Which of 12 crystals of four elements has a shear modulus of 150.74 GPa, within 5.00 GPa? The shear modulus is calculated with LDA in SIESTA, one candidate at a time.

Values of the formation energy from earlier calculations are given below for all candidates.

| candidate | formation energy (eV/atom) |
|---|---|
| Sr2SiGeO6 (Fm-3m) | -2.963 |
| AlAgHg2Te4 (I-42m) | -0.194 |
| GeSnSe2S2 (P3m1) | -0.374 |
| Mg2SiGeAs4 (I-4) | -0.274 |
| ZnCdHgSe3 (P3m1) | -0.390 |
| Li2TaNbO6 (R3) | -3.134 |
| CsZn4AsP2 (P4/mmm) | -0.265 |
| AlSnS2F (P4/mmm) | -1.592 |
| Mg3CdTe3Se (Pmm2) | -0.768 |
| Mg4AsBr4Cl (P-6) | -1.560 |
| YSc2GaN4 (P4/mmm) | -1.904 |
| Ca2MgAsN (P4/mmm) | -1.328 |

Among crystals of four elements, a higher formation energy has mostly gone with a lower shear modulus in earlier results. The choice of candidates follows this.

Starting with CsZn4AsP2, the result is 32.12 GPa.

Since the value is too low, the search moves to a lower formation energy. Sr2SiGeO6, with -2.963 eV/atom, gives 151.78 GPa.

This crystal fulfils the condition. The search ends after two runs.